### Which of the crystals of space group P4/mmm that contain nitrogen has the wanted elastic constant C33?

Among 10 crystals of space group P4/mmm that contain nitrogen, the one with an elastic constant C33 of 377.8 GPa is to be found, to within 20.0 GPa. The candidates are calculated one at a time in VASP 6.6.1 with PBEsol.

Before the search is started, the known values of formation energy for the candidates are listed, taken from earlier calculations.

```
candidate  formation energy (eV/atom)
ZrSiCN                          -0.46
MgZr2N3Cl                       -1.55
Sc2AlBN4                        -0.82
YMgNO                           -2.20
Ti2CN                           -1.46
Hf2CN                           -1.57
Na4BN2Cl                        -0.70
AgAu2N                           0.74
Y2Sc5InN8                       -1.69
Zr2CN                           -1.50
```

For crystals of space group P4/mmm that contain nitrogen, the formation energy and the elastic constant C33 have mostly moved in opposite directions in earlier results: a higher formation energy went with a lower elastic constant C33. The next candidate is chosen on this basis. First, MgZr2N3Cl is calculated, and a value of 356.6 GPa is found. The result lies below the target. For this reason Y2Sc5InN8 is taken next, as its formation energy is lower (-1.69 eV/atom). A value of 372.7 GPa is obtained. This crystal is therefore the one that was looked for, and the search is complete.